Among 14 crystals of space group Pm-3m, the search is for a crystal with a density of 4.1 g/cm³, allowing 0.3 g/cm³. Each candidate's density is computed in turn with RPBE in the unnamed plane-wave code. The mean atomic mass is already known for each candidate and is listed in the following table.

| candidate | mean atomic mass (u) |
|---|---|
| Si | 28.1 |
| Ti3AlC | 36.5 |
| Pd | 106.4 |
| Cu | 63.5 |
| Zn | 65.4 |
| Lu | 175.0 |
| Ta | 180.9 |
| Ca | 40.1 |
| Sc | 45.0 |
| Fe | 55.8 |
| Cr | 52.0 |
| Ru | 101.1 |
| Ga | 69.7 |
| Ba | 137.3 |

The choice of candidates is guided by a trend seen in earlier results for crystals of space group Pm-3m, in which a higher mean atomic mass is mostly accompanied by a higher density.

1. Calculated first, Fe has a density of 7.7 g/cm³.
2. Since the value is too high, the next candidate should have a lower mean atomic mass. Si, with 28.1 u, gives 2.8 g/cm³.
3. Linear estimation gives a mean atomic mass of about 35.4 u for the target. Among the candidates left, Ti3AlC lies nearest at 36.5 u, and its result is 4.1 g/cm³.

This crystal is therefore the one sought, and the search ends here.